Search over biaxial strain in the (110) plane for a target minimum direct gap in CsKAgBiBr6 (F-43m)

This record follows a search for the biaxial strain in the (110) plane that brings the minimum direct gap of CsKAgBiBr6 (F-43m) to 2.18 eV, within 0.01 eV. All runs used PBEsol in VASP. Calculations are available only at the following settings: 0, +0.75, +1.5 and +2.25 %.

At +0.75 %, the first run gives 2.22 eV. This value is too high. With only one run we cannot tell in which direction to move, so we try 0 % next and get 2.23 eV. That moved away from the target, so we turn around and try +2.25 %, which gives 2.14 eV. From a linear estimate based on the last two runs, the target should lie at about +1.25 %. Running at +1.5 %, the closest available setting, gives 2.18 eV. That is close enough to the target of 2.18 eV, and the search ends after four runs.